Among 8 crystals that contain arsenic, a crystal is sought whose minimum direct gap equals 0.906 eV, within 0.100 eV. Each candidate is calculated in turn with rSCAN in GPAW. The calculations start from structures previously relaxed with HSE06.

Listed below is the mean atomic mass of each candidate, known before the search.

| candidate | mean atomic mass (u) |
|---|---|
| InAsF6 (R-3) | 38.0 |
| YAsO3 (R3m) | 42.4 |
| MgSiAs2 (I-42d) | 50.6 |
| Ba2Ca2BiAsS (I4mm) | 95.8 |
| GaAsO3 (R3m) | 38.5 |
| InAsO3 (R3m) | 47.5 |
| CaSiAs2 (I-42d) | 54.5 |
| SrSiAs2 (I-42d) | 66.4 |

Previous results show a trend within crystals that contain arsenic: a higher mean atomic mass mostly goes with a smaller minimum direct gap. The search uses this to choose. For the first candidate, YAsO3, the minimum direct gap comes out as 4.824 eV. A higher mean atomic mass is needed after this high result, and Ba2Ca2BiAsS, at 95.8 u, is calculated next, giving 0.732 eV. This is too low, so a crystal with a lower mean atomic mass comes next: SrSiAs2, whose mean atomic mass is 66.4 u. It gives 1.391 eV. The search ended without a match. Based on the results gathered and the rule that guided the search, the wanted crystal was expected to have a mean atomic mass between 66.4 u and 95.8 u, yet none of the untried candidates fell within that range. The closest result was that of Ba2Ca2BiAsS, at 0.732 eV.